# Matching a target maximum zone-centre phonon frequency without LO shift within crystals of space group P3m1

Among 11 crystals of space group P3m1, one with a maximum zone-centre phonon frequency without LO shift of 341.7 cm⁻¹ is sought. The tolerance is 20.0 cm⁻¹. Calculations use PET-OMAD-S+D3(BJ) in UPET 0.3.1 and cover one candidate per run.

The following table gives the bulk modulus of the candidates. These values come from earlier calculations.

<table>
<tr><th>candidate</th><th>bulk modulus (GPa)</th></tr>
<tr><td>GaInSb2</td><td>49</td></tr>
<tr><td>AlGa2As2P</td><td>76</td></tr>
<tr><td>Al2AsP</td><td>83</td></tr>
<tr><td>Zn6TeSe3S2</td><td>68</td></tr>
<tr><td>Zn2PCl</td><td>46</td></tr>
<tr><td>YScGaN3</td><td>195</td></tr>
<tr><td>Al5InP6</td><td>84</td></tr>
<tr><td>TiSiC2</td><td>189</td></tr>
<tr><td>AlGaIn4P6</td><td>74</td></tr>
<tr><td>AlGaIn4As6</td><td>63</td></tr>
<tr><td>Si4SnC5</td><td>199</td></tr>
</table>

Guide for the search: earlier results for crystals of space group P3m1. In these, the maximum zone-centre phonon frequency without LO shift is mostly higher where the bulk modulus is higher. Run 1: Al2AsP. Result: 424.6 cm⁻¹. Too high. The next pick is Zn6TeSe3S2, whose bulk modulus is lower, at 68 GPa. It gives 337.0 cm⁻¹. The tolerance is met. This crystal is the result of the search.